Screening crystals that contain indium for a target maximum zone-centre phonon frequency without LO shift

Which of 12 crystals that contain indium has a maximum zone-centre phonon frequency without LO shift of 704 cm⁻¹, within 20 cm⁻¹? The maximum zone-centre phonon frequency without LO shift is calculated for one candidate at a time with PET-OMat-S in UPET 0.3.1.

For each candidate, the mean atomic mass is already known:

```
candidate,mean atomic mass (u)
YScIn2N4 (Pmm2),52.44
Zr2HfIn (Heusler),118.94
GaIn5P6 (P3m1),69.14
Al2InN3 (I-4m2),35.13
SrTiIn2O6 (R32),46.11
In2Au2SbAs2P (Pmm2),115.77
NbInBi (Cc),138.90
Cs2InSbBrCl5 (I4mm),75.96
AlInSi (half-Heusler),56.63
LaIn (CsCl type),126.86
Nb6AlIn (Pm-3),87.40
ScInN2 (I-42d),46.95
```

Earlier results for crystals that contain indium show that those with a higher mean atomic mass mostly have a lower maximum zone-centre phonon frequency without LO shift. This guides the choice of the next candidate.

The search starts with LaIn, whose maximum zone-centre phonon frequency without LO shift comes out as 94 cm⁻¹.

That is too low, so a crystal with a lower mean atomic mass comes next: Al2InN3, whose mean atomic mass is 35.13 u. It gives 702 cm⁻¹.

This crystal is the one that was looked for, so the search ends after two runs.